# A survey of crystals that contain gallium for a prescribed effective electron mass

The aim here is to identify, among 11 crystals that contain gallium, a crystal whose effective electron mass equals 0.25 mₑ within 0.02 mₑ. Candidates are calculated one after another with r2SCAN in VASP.

Previous calculations supply the following values of the minimum direct gap for the candidates.

\begin{tabular}{lr}
\hline
candidate & minimum direct gap (eV) \\
\hline
Ga4CdSb4Se (R3m) & 0.37 \\
GaPO4 (P3\_121) & 5.46 \\
Sc3AlGa3N7 (Cm) & 1.74 \\
AlGaInAs3 (Imm2) & 0.96 \\
GaBP2 (P-4m2) & 1.00 \\
Al4Ga3InN8 (Cm) & 2.57 \\
Al2Ga2Sb3As (Pm) & 0.52 \\
GaCuS2 (P6\_3/mmc) & 0.90 \\
Ga6As5P (P3m1) & 1.03 \\
AlGaIn6S8 (Amm2) & 1.12 \\
Y3Sc2GaN6 (P3m1) & 1.40 \\
\hline
\end{tabular}

Among crystals that contain gallium, a larger minimum direct gap has in earlier results mostly gone together with a larger effective electron mass. The search draws on this tendency.

The first candidate is Al2Ga2Sb3As, for which the effective electron mass comes out as 0.10 mₑ. This result is too low, so a crystal with a larger minimum direct gap is taken next: Sc3AlGa3N7, with a minimum direct gap of 1.74 eV. It gives 0.47 mₑ. The last two results, joined by a straight line, point to a minimum direct gap of about 1.01 eV. This is best matched among the remaining candidates by GaBP2 (1.00 eV), for which the value is 0.26 mₑ. This crystal is therefore the one sought, and the search ends.